**Finding the strain along [100] under uniaxial stress that gives TiNbAl6 (Cmmm) its wanted maximum zone-centre phonon frequency without LO shift**

Calculations with PET-OMat-S in UPET tell us at which strain along [100] under uniaxial stress the maximum zone-centre phonon frequency without LO shift of TiNbAl6 (Cmmm) equals 376 cm⁻¹ within 1 cm⁻¹. Only the settings -1.5, -1, -0.5 and 0 % are available for a run, and the search stays within them.

At 0 %, the first calculation yields 373 cm⁻¹.
The search starts at the end of the available range, but the value there is too low. As a result, every remaining candidate lies on one side, and -1 % comes next. It yields 388 cm⁻¹.
The target falls between the values at -1 % and 0 %. We therefore choose -0.5 %, between the two, and get 380 cm⁻¹.
The search ends without a setting that fits. The results for the neighbours -0.5 % and 0 % enclose the target of 376 cm⁻¹, but each misses it by more than the tolerance. The best available choice is 0 %, which gives 373 cm⁻¹, while a straight line between the two points reaches 376 cm⁻¹ at about -0.21 %.